In this example, the biaxial strain in the (001) plane is sought at which the mean nearest-neighbour distance of PbTiO3 (P4mm) reaches 1.975 Å, within 0.001 Å. The question is answered by calculations with PBEsol in VASP 6.6.1. Calculations can be run only at the following settings: -3, -2, -1 and 0 %.

The first run is made at 0 %, and a value of 1.999 Å is obtained.

A value that is too high has been obtained. As stretching a crystal usually moves its atoms apart, the next run is made at -2 %. This run yields 1.980 Å.

Moving in the same direction as before, the next run is made at -3 %. This is done because the last step went the right way but not far enough. It gives 1.975 Å.

The difference from the target, 1.975 Å, is now within the tolerance, so the search can be ended.